NaSbF6 (Fm-3m): steering its minimum direct gap with the pressure

For NaSbF6 (Fm-3m), the goal is a minimum direct gap of 5.25 eV, with a tolerance of 0.02 eV. The setting to vary is the pressure, and each run is a rev-vdW-DF2 calculation in VASP 6.6.1. The structures themselves come from an earlier relaxation with r2SCAN. The available runs cover 0, 1.5, 3 and 6 GPa and nothing in between.

We start at 0 GPa and obtain 5.17 eV. With the first run at an extreme setting already falling short, the search can move in one direction only. It continues with 1.5 GPa and obtains 5.25 eV. This result falls inside the tolerance, and the search stops here.